Exercise: find the biaxial strain in the (0001) plane for which the maximum zone-centre phonon frequency without LO shift of LiNbO3 (R3c) equals 889.43 cm⁻¹ to within 0.80 cm⁻¹. We use r2SCAN, as implemented in the unnamed code. The allowed settings are -2, -1, 0, +1 and +2 %, and no others.

The first run is at -2 %. It gives 897.43 cm⁻¹. The first setting lies at the end of the range. Its value is too high. So the search continues on the one side that is left, with 0 %. This gives 888.95 cm⁻¹. This is within the tolerance. The search ends here.